This section looks for the biaxial strain in the (001) plane that brings the minimum direct gap of HfTi3O8 (Immm) to 2.03 eV within 0.01 eV. Each run is a PBE calculation in VASP 6.6.1. You can pick from 0, +1.2, +2.4 and +3.6 %, and no other settings are possible for the runs.

The first setting is 0 %, which gives 2.09 eV. The first run used the setting at one end of the range, and its result was already too high. That leaves only the settings on one side, so the next run uses +2.4 %, which gives 1.97 eV. Fitting a straight line to the last two points gives about +1.2 %. The closest setting we can use is +1.2 %, with a result of 2.03 eV. This is within the tolerance of the target, so the search stops here.